## Selecting by bulk modulus from a set of crystals that contain indium

Which of 14 crystals that contain indium has a bulk modulus of 43.60 GPa, within 4.00 GPa? The bulk modulus is calculated with PBE in CP2K, one candidate at a time. Earlier calculations give the mean nearest-neighbour distance of each candidate, listed in the table below.

```
candidate           mean nearest-neighbour distance (Å)
InBSbAs (R3m)                                      2.33
Ga3In2As2P3 (Cm)                                   2.45
InBi (wurtzite)                                    2.97
GaInBi2O6 (R3)                                     2.13
GaIn2AsN2 (Imm2)                                   2.14
Al3In (Cu3Au type)                                 3.01
Ga2InSb3 (I-4m2)                                   2.74
LaIn2N3 (P-3m1)                                    2.45
LiInTe2 (R3m)                                      2.76
GaIn2As3 (P3m1)                                    2.59
AlInSbP (Pmm2)                                     2.55
In2SbP (P3m1)                                      2.67
Ga2InSbP2 (Imm2)                                   2.48
AlIn2AsP2 (P3m1)                                   2.52
```

For crystals that contain indium, earlier results suggest that the bulk modulus tends to be lower when the mean nearest-neighbour distance is larger. We let this guide the search.

A calculation for AlInSbP comes first and yields 53.72 GPa. The result is above the target. The next candidate should have a larger mean nearest-neighbour distance, so we take In2SbP (2.67 Å) and obtain 44.83 GPa. Since this crystal meets the target, the search is finished after two runs.